This memo sets out a search for the biaxial strain in the (0001) plane giving ZnSe (wurtzite) a mean nearest-neighbour distance of 2.453 Å within 0.001 Å, using PBEsol calculations in VASP. For this study, calculations are possible at -1, 0, +1 and +2 % and at no other setting.

We began at +1 %, which gives 2.450 Å. The value so far is too low. Since stretching a crystal usually moves its atoms apart, the next setting is +2 %, on the side this indicates. It gives 2.453 Å. The result is within tolerance of the target of 2.453 Å, and the search closes here.